The question is which strain along [1-100] under uniaxial stress brings the volume per atom of ZnHgSe2 (P3m1) to 25.38 Å³, within 0.02 Å³. It is answered by Stillinger-Weber calculations carried out with LAMMPS. Runs are available at -2.4, -1.2, 0, +1.2 and +2.4 % and at no intermediate or further settings.

The first calculation is done at 0 % and gives 25.28 Å³. It is known that stretching a crystal usually gives it more volume. With the current value too low, this points to +1.2 % as the next setting. The run gave 25.39 Å³.

This is within the tolerance, so the search ends after two runs. The interpolated setting that gives exactly 25.38 Å³ is about +1.09 %.